Which of 11 crystals of space group Pmn2_1 has a shear modulus of 67.6 GPa, to within 3.0 GPa, is determined by calculating one candidate after another with PET-OMAD-S in UPET.

The mean nearest-neighbour distance of each candidate, known from earlier calculations, is listed in the following table.

```
candidate  mean nearest-neighbour distance (Å)
Zn2GaAgS4                                 2.31
WBiAs                                     2.62
MgPb2S3                                   2.66
In2AsP                                    2.57
ZrPtGe2                                   2.58
Si2Ge3Pb                                  2.43
Cd2SeS                                    2.55
ZrHfN                                     2.22
ZrTiSi2                                   2.52
Ge3C                                      2.02
InHO2                                     1.43
```

Among crystals of space group Pmn2_1, earlier results indicate that the shear modulus is mostly lower where the mean nearest-neighbour distance is larger. This trend was used in selecting candidates. Starting with Ge3C, a value of 58.7 GPa is obtained. Since the value is too low, the search moves to a smaller mean nearest-neighbour distance. For InHO2, with 1.43 Å, 67.2 GPa is obtained. This crystal is thus the one sought, and no further candidates were calculated. In total, two runs were made.